Using VASP and PBE, we look for the biaxial strain in the (10-10) plane at which the calculated mean nearest-neighbour distance of Si2SnC3 (P3m1) equals 1.951 Å, allowing a deviation of 0.002 Å. Keep in mind that runs are available only at -1.2, 0, +1.2 and +2.4 %, so the answer has to be one of these values.

We begin with a run at 0 %, which gives 1.928 Å. Our current result is too low, and we know that stretching a crystal usually moves its atoms apart. This tells us which side of the range to search, and the next run, with +2.4 %, gives 1.952 Å. This meets the target of 1.951 Å within the tolerance, and the search is complete.